Which of 12 crystals that contain phosphorus has an isotopically pure lattice thermal conductivity at 300 K of 19.2 W/(m K)? A deviation of up to 1.0 W/(m K) is accepted. The isotopically pure lattice thermal conductivity at 300 K is computed with PET-OMAD-S in UPET, for one crystal after another. For each candidate, the transverse speed of sound is already known from earlier calculations. The table shows these values.

```
candidate  structure  transverse speed of sound (km/s)
Al2InAsP2         Cm                               3.1
Al2InSbP2         Cm                               2.8
Al2InAsP2      I-4m2                               3.0
Ga3SbP2         P3m1                               2.7
Al2GaP3         P3m1                               3.8
K4ZnP2          R-3m                               2.0
AlIn2P3         Imm2                               2.8
AlTlAsP          R3m                               2.3
GaAlP2         I-42d                               3.7
AlGa2SbP2      I-4m2                               2.9
Al2InBiP2         Cm                               2.4
RuP2            Pnnm                               4.3
```

In earlier results for crystals that contain phosphorus, the transverse speed of sound and the isotopically pure lattice thermal conductivity at 300 K mostly rise together. Candidates with a higher transverse speed of sound are therefore expected to have a higher isotopically pure lattice thermal conductivity at 300 K. This guides the choice. The search starts with RuP2. The result is 40.7 W/(m K). Since the value is too high, the next crystal needs a lower transverse speed of sound. Al2InAsP2 (Cm) has a transverse speed of sound of 3.1 km/s. Its calculated value is 19.7 W/(m K). This crystal is the one that was looked for. The search ends here.